TaSbS4 (Cm): finding the pressure for a given lattice parameter c

For TaSbS4 (Cm), which pressure gives a lattice parameter c of 6.25 Å, within 0.01 Å? Each run is a PBE+D3(BJ) calculation in VASP 6.6.1. The set of possible settings is fixed. It consists of 0, 1.5, 3 and 4.5 GPa.

The search begins at 0 GPa, with a result of 6.33 Å. Because pressure usually shortens the lattice parameters and the current value is too high, the next setting to try is 1.5 GPa. This yields 6.29 Å.

The last two runs define a straight line. It hits the target near 3.0 GPa. The run at 3 GPa, the nearest setting, gives 6.25 Å. The tolerance is met. The search stops here.